The search covers 9 crystals of space group Cmmm that contain molybdenum, with the goal of a Young's modulus of 82.6 GPa to within 8.0 GPa. Candidates are calculated one by one with SevenNet-l3i5 as implemented in SevenNet.

For each candidate, the formation energy has already been calculated. These values are given in the table that follows.

| candidate | formation energy (eV/atom) |
|---|---|
| TiMo | -0.159 |
| AgMo3 | 0.234 |
| RuWMoB2 | -0.313 |
| FeWMoB2 | -0.415 |
| MnWMoB2 | -0.451 |
| TiMo3 | -0.082 |
| TiMo7 | -0.038 |
| TaMo | -0.136 |
| NbMo3 | -0.075 |

Earlier results for crystals of space group Cmmm that contain molybdenum indicate that the formation energy and the Young's modulus mostly move in opposite directions. Candidates with a higher formation energy are therefore expected to have a lower Young's modulus. Starting with NbMo3, the search obtains a Young's modulus of 109.3 GPa. The value exceeds the target. The next choice is TiMo7, which has a higher formation energy of -0.038 eV/atom, and the calculation gives 103.7 GPa. Because the last result is too high, the search moves to a crystal with a higher formation energy, namely AgMo3 (0.234 eV/atom). The result is 85.7 GPa. This crystal meets the target of 82.6 GPa within the tolerance, and the search ends after three runs.